## How the volume per atom of CaTe (rock salt) responds to share of Ca replaced by Pb

At which share of Ca replaced by Pb does CaTe (rock salt) have a volume per atom of 31.097 Å³, to within 0.100 Å³? We address this with PET-OMAD-S calculations in UPET. Runs were possible only at the settings 0, 25, 50, 75 and 100 %.

A first calculation at 25 % returns 31.852 Å³. The value is too high. A single run cannot show the trend, so we also run at 50 %. That gives 32.496 Å³. That step led away from the target. So the next setting is 0 %, in the opposite direction. The result is 31.131 Å³. The result is within the tolerance. No further runs are needed.